### Finding the share of Y replaced by Lu that gives Y4S3O3 (Pm) the wanted volume per atom

The task is to determine the share of Y replaced by Lu that brings the volume per atom of Y4S3O3 (Pm) to 17.96 Å³ ± 0.06 Å³, by calculations with PBEsol in VASP 6.6.1. No setting other than 0, 25, 50, 75 and 100 % is available for a run.

At 75 %, the starting point, the result is 17.81 Å³. This is too low, and one run does not show which direction to take. A second run at 50 % gives 17.84 Å³. The value moved toward the target without reaching it, so the search continues to 25 %. There the result is 18.16 Å³. No available setting reaches the target of 17.96 Å³ within the tolerance. It lies between the results for the neighbouring settings 25 % and 50 %. The closer of these is 50 %, which gives 17.84 Å³. By linear interpolation, the target would be reached at about 41 %.

The runs described above are listed below in the order in which they were made.

```
share replaced (%)  volume per atom (Å³)
75                                 17.81
50                                 17.84
25                                 18.16
```